**The band gap across sheets that contain sulfur: locating a target value**

Which of 10 sheets that contain sulfur has a band gap of 1.29 eV (tolerance 0.05 eV)? Candidates are evaluated sequentially with PBE+D4 in CP2K 2026.2. Earlier calculations give the mean nearest-neighbour distance of each candidate:

| candidate | form | mean nearest-neighbour distance (Å) |
|---|---|---|
| In4TeSe2S | single layer | 2.65 |
| In2S3 | single layer | 2.50 |
| InBi2SbS6 | single layer | 2.67 |
| Al4TeSe2S | single layer | 2.44 |
| GaS | 3 layers | 2.34 |
| GaInSeS | single layer | 2.52 |
| Bi2Sb2Te2SeS3 | single layer | 2.81 |
| Ga2Bi2Te2SeS3 | single layer | 2.64 |
| Bi4Te2Se3S | single layer | 2.94 |
| Bi2As2Te2SeS3 | single layer | 2.70 |

The selection is guided by earlier results for sheets that contain sulfur: in these, the band gap mostly falls as the mean nearest-neighbour distance rises.

The search starts with GaS: 1.76 eV. The next candidate, In2S3, has a larger mean nearest-neighbour distance of 2.50 Å, chosen because the last result was too high. Its result is 1.74 eV. Since the result is too high, the next candidate has a larger mean nearest-neighbour distance. In4TeSe2S, with 2.65 Å, gives 1.28 eV. The target of 1.29 eV is met by In4TeSe2S, with 1.28 eV, after three runs in total.